# The share of S replaced by Te at which WS2 (P6_3/mmc) attains a chosen volume per atom

We next determine the share of S replaced by Te that gives WS2 (P6_3/mmc) a volume per atom of 17.98 Å³, within 0.40 Å³, through a series of r2SCAN+rVV10 calculations in the unnamed plane-wave code. Runs are available at 0, 37.5, 62.5, 75 and 100 % and at no other settings.

At 75 %, the starting point, the result is 23.97 Å³. The value lies above the target. With only one point we cannot tell the direction, so we tried 62.5 % next and obtained 22.97 Å³. The linear estimate based on the last two runs is about 0 %. Running at 0 %, the nearest setting on offer, gives 18.12 Å³. This meets the target of 17.98 Å³ within the tolerance, which concludes the search.

The following table brings together each of these runs in the order they were made.

| share replaced (%) | volume per atom (Å³) |
|---|---|
| 75 | 23.97 |
| 62.5 | 22.97 |
| 0 | 18.12 |